**Which biaxial strain in the (100) plane sets the density of Si3Ge4Sn (Cm) to a given value**

For Si3Ge4Sn (Cm), I searched for the biaxial strain in the (100) plane that gives a density of 4.328 g/cm³ within 0.010 g/cm³, using r2SCAN in the unnamed plane-wave code. There are no runs outside -1.5, -0.75, 0, +0.75 and +1.5 %, so intermediate settings cannot be checked.

Starting at -0.75 % gives 4.500 g/cm³. Current result: too high. Stretching a crystal usually lowers its density, so the correction points one way, and 0 % is the next run. It gives 4.441 g/cm³. A straight line through the last two runs hits the target at about +1.44 %. The nearest available setting is +1.5 %, which gives 4.330 g/cm³. This meets the target within the tolerance. Total: three runs.